A search of crystals of space group P3m1 that contain sulfur by formation energy

Among 9 crystals of space group P3m1 that contain sulfur, one with a formation energy of -0.54 eV/atom is wanted. Results within 0.03 eV/atom count as a match. The formation energy comes from PBE calculations in GPAW, done for one candidate after another. The mean atomic mass does not need to be calculated. The table lists it for every candidate.

```
candidate,mean atomic mass (u)
Hg4TeSeS2,134.1
Zn2HgSeS2,79.1
ZnCd2S3,64.4
KLiS2,27.5
MgCd3Se2S2,72.9
Zn6Te2SeS3,68.6
In2CS,68.4
Zn4SeS3,54.6
Mg3TeSeS,51.9
```

The choice of candidate follows earlier results. For crystals of space group P3m1 that contain sulfur, the mean atomic mass and the formation energy mostly rise together.

I started with Zn4SeS3. The calculation gives -0.79 eV/atom. This is too low. The next choice is MgCd3Se2S2, which has a higher mean atomic mass of 72.9 u. Its result is -0.80 eV/atom. Against the rule of thumb, MgCd3Se2S2 moved the result away from the target. This shows that the mean atomic mass is not all that counts. The search is not finished yet. Since the value is too low, the search moves to a higher mean atomic mass. The next candidate is Zn2HgSeS2, with 79.1 u. It gives -0.55 eV/atom. The target of -0.54 eV/atom is met within the tolerance. The search over crystals took three runs.